I wanted to find, among 8 crystals of four elements, one with a formation energy of -2.7126 eV/atom give or take 0.0800 eV/atom. Each candidate was calculated in turn with SevenNet-l3i5 in SevenNet. Here is the volume per atom for each candidate, taken from earlier calculations:

```json
[
  {"candidate": "LuAlIn2O6 (R3)", "volume per atom (Å³)": 12.0},
  {"candidate": "Ga2In2SbP3 (Cm)", "volume per atom (Å³)": 25.7},
  {"candidate": "Zr2HfPb3O9 (Cmmm)", "volume per atom (Å³)": 14.8},
  {"candidate": "Ba2SrZr3O9 (P4/mmm)", "volume per atom (Å³)": 15.2},
  {"candidate": "LaTi2BiO6 (R32)", "volume per atom (Å³)": 12.4},
  {"candidate": "Li2NbVS6 (R3)", "volume per atom (Å³)": 18.6},
  {"candidate": "ZrTaSiC (R3m)", "volume per atom (Å³)": 15.1},
  {"candidate": "MgZnAl4O8 (F-43m)", "volume per atom (Å³)": 9.8}
]
```

Among crystals of four elements, a larger volume per atom has mostly gone with a higher formation energy in earlier results. I relied on that when picking candidates.

The first run, on Li2NbVS6, gives -0.8294 eV/atom.

This is too high, so a crystal with a smaller volume per atom is next: MgZnAl4O8, with 9.8 Å³. It gives -2.8091 eV/atom.

A straight line through the last two results puts the target at a volume per atom of about 10.2 Å³. Of the candidates left, LuAlIn2O6 comes nearest with 12.0 Å³, and it gives -2.3956 eV/atom.

I'm wrapping this up after three runs without finding a suitable crystal. The results and the search rule both put the volume per atom I need between 9.8 Å³ and 12.0 Å³, with -2.7126 eV/atom as the goal. Of the remaining candidates, none lies in that interval. The best I have is MgZnAl4O8, which came out at -2.8091 eV/atom.